At which strain along [110] under uniaxial stress does the Fermi velocity of Fe (fcc) reach 2.91 ×10⁵ m/s, within 0.10 ×10⁵ m/s? To answer this, we ran LDA (VWN) calculations in FLEUR. All geometries were relaxed with r2SCAN first, and the values here were calculated on those. Keep in mind that results exist only at -1.5, -1, -0.5 and 0 %.

The first run, at 0 %, gives 2.58 ×10⁵ m/s. At the end of the range, the first run gave a value that is too low. That leaves settings on one side only. Next is -1 %, which gives 3.22 ×10⁵ m/s. Drawing a straight line through the last two results puts the target near -0.52 %. The nearest setting we can use is -0.5 %, with a result of 3.17 ×10⁵ m/s. No setting hits the target of 2.91 ×10⁵ m/s. The results for -0.5 % and 0 %, which are neighbours, lie on either side of it, but neither is within the tolerance. The closer of the two is -0.5 %, with 3.17 ×10⁵ m/s. A straight line between the two results reaches the target at about -0.28 %.